To find the biaxial strain in the (0001) plane at which PtGeSe2S2 (P3m1) has an in-plane stress of 4.21 GPa within 0.50 GPa, runs at several settings are calculated with PBE+D3(BJ) in GPAW. Calculations are available only at -3, -1.5, +1.5 and +3 %.

At −1.5 %, the first calculation gives −2.40 GPa. The value found up to this point is too low. More stretching needs more tensile stress, so the search moves to +3 %, where the result is 4.38 GPa. With 4.38 GPa at +3 %, the target is met. The search needed two runs. Between the runs, a value of exactly 4.21 GPa would lie at roughly +2.89 %.